## Finding the biaxial strain in the (0001) plane that gives NaNbO3 (R3c) the wanted volume per atom

At which biaxial strain in the (0001) plane does the volume per atom of NaNbO3 (R3c) come to 12.437 Å³, within 0.020 Å³? We answer this with WC calculations in SIESTA. The settings we can compute are limited to 0, +0.8, +1.6 and +2.4 %.

We start at 0 %, which gives 12.019 Å³. With the value too low at this point, the physics helps: stretching a crystal usually gives it more volume. Following that, the next setting is +0.8 %, which gave 12.147 Å³.

A linear estimate based on the last two runs gives about +2.61 %. The closest available choice is +2.4 %, which yields 12.425 Å³. This meets the target of 12.437 Å³ within the tolerance, so no further runs are needed.